A worked search through films with (010) faces for a given ionisation energy

Here it is shown how one of 12 films with (010) faces can be found with an ionisation energy within 0.07 eV of 5.34 eV. Each calculation is made with r2SCAN in the unnamed code and covers a single candidate. The structures were not relaxed in these calculations. They had already been relaxed with PBEsol. For each candidate, the band gap has been calculated before. The values are as follows.

```
candidate        crystal structure    film  band gap (eV)
Sr3Fe2O5(010)                 Immm   3.8 Å            1.0
TiSiN2O(010)                    Cc   8.7 Å            2.1
AlGaIn2As4(010)                 Cm  10.4 Å            1.1
TiVO4(010)                      Pc   9.1 Å            0.3
HfTiO4(010)                     Pc   4.9 Å            3.9
RbCuBr3(010)                  Pbcn  18.3 Å            0.5
Ga3AlN4(010)                    Cm   7.9 Å            2.4
ZrTiPb2O6(010)                Amm2   8.0 Å            3.2
In4Te3O3(010)                   Cm   6.3 Å            1.0
AlIn2Cu3O6(010)               C2/m   4.7 Å            0.4
Al3SbAsP(010)                   Cm   4.1 Å            2.1
Ge2BiSbTe5(010)                 Cm  12.1 Å            0.6
```

Among films with (010) faces, a larger band gap has mostly been found together with a higher ionisation energy in earlier results. The search is guided by this rule. The search is started with ZrTiPb2O6(010). Its ionisation energy comes out as 5.64 eV. The result lies above the target. For this reason Ga3AlN4(010) is taken next, as its band gap is smaller (2.4 eV). A value of 5.99 eV is obtained. The rule of thumb does not hold for Ga3AlN4(010): its result has moved away from the target. Other factors besides band gap must play a part, and the search is continued. A smaller band gap should bring the value down, so TiSiN2O(010) is chosen, with 2.1 eV. Its result is 5.27 eV. This result lies within the tolerance, and the search among the crystals is stopped here after three runs.